## How the pressure controls the elastic constant C12 of BP (zinc blende)

Using PET-OMAD-S in UPET, we look for the pressure that brings the elastic constant C12 of BP (zinc blende) to 105.4 GPa, within 4.0 GPa. We're limited here, because the only settings available for a run are 0, 5, 10 and 20 GPa.

Beginning at 0 GPa, the result is 89.3 GPa.

An extreme setting was tried first, and its value is too low. The search therefore moves to the remaining side, starting with 10 GPa, which yields 125.6 GPa.

Following a straight line through the last two results lands us near 4.4 GPa. Running at the closest setting, 5 GPa, we get 107.2 GPa.

So we have hit the target of 105.4 GPa within the tolerance, and it took three runs in total.